## Pressure as a handle on the density of MgAlInO4 (R3m)

For MgAlInO4 (R3m), we want the pressure that gives a density of 5.04 g/cm³ within 0.01 g/cm³. Calculations with PBEsol in VASP 6.6.1 settle this. Only the settings 0, 1.5, 3, 4.5 and 6 GPa are available for runs.

The first run, at 0 GPa, gives 4.87 g/cm³. The current result is too low. We know that pressure raises the density, so we move to 1.5 GPa, and the value there is 4.92 g/cm³. A straight line through the last two runs reaches the target at about 5.1 GPa. The nearest available setting is 4.5 GPa, which gives 5.00 g/cm³. From the last two runs, a linear estimate places the target at about 6.0 GPa. At 6 GPa, the nearest available setting, we obtain 5.04 g/cm³. The result lies within the tolerance, and the search is done after four runs.